Task: among 16 crystals of two elements, find one with a density of 7.576 g/cm³, within 0.600 g/cm³. Each candidate is calculated in turn with PBEsol in Quantum ESPRESSO. Known values of the mean atomic mass for all candidates:

<table>
<tr><th>candidate</th><th>structure</th><th>mean atomic mass (u)</th></tr>
<tr><td>MnO</td><td>rock salt</td><td>35.47</td></tr>
<tr><td>Ta3Hg</td><td>Cu3Au type</td><td>185.86</td></tr>
<tr><td>WSe3</td><td>ReO3 type</td><td>105.19</td></tr>
<tr><td>ScAl3</td><td>Cu3Au type</td><td>31.48</td></tr>
<tr><td>Al2Cu</td><td>Cmcm</td><td>39.17</td></tr>
<tr><td>LaB6</td><td>Pm-3m</td><td>29.11</td></tr>
<tr><td>InF3</td><td>ReO3 type</td><td>42.95</td></tr>
<tr><td>CrSb</td><td>NiAs type</td><td>86.88</td></tr>
<tr><td>NbC</td><td>NiAs type</td><td>52.46</td></tr>
<tr><td>LiO</td><td>P4_2/mnm</td><td>11.47</td></tr>
<tr><td>NiRu2</td><td>P-3m1</td><td>86.94</td></tr>
<tr><td>BaC2</td><td>C2/m</td><td>53.78</td></tr>
<tr><td>Al2Cu</td><td>P2/m</td><td>39.17</td></tr>
<tr><td>Ta3Au</td><td>Fm-3m</td><td>184.95</td></tr>
<tr><td>P2O5</td><td>Fdd2</td><td>20.28</td></tr>
<tr><td>Ni3Au</td><td>R-3m</td><td>93.26</td></tr>
</table>

For crystals of two elements, those with a higher mean atomic mass mostly have a higher density. This guides the choice.

The calculation for MnO comes first. It gives a density of 5.756 g/cm³. Below the target. The next candidate, BaC2, has a higher mean atomic mass of 53.78 u. It gives 3.922 g/cm³. BaC2 went the wrong way, against the rule of thumb. The mean atomic mass alone does not decide the result. We continue. Since the result is too low, the next candidate has a higher mean atomic mass. Ni3Au (93.26 u) gives 12.519 g/cm³. A linear estimate from the last two results gives a mean atomic mass of about 70.56 u. The closest remaining candidate is CrSb (86.88 u). Its result is 7.426 g/cm³. This crystal fits. The search stops here.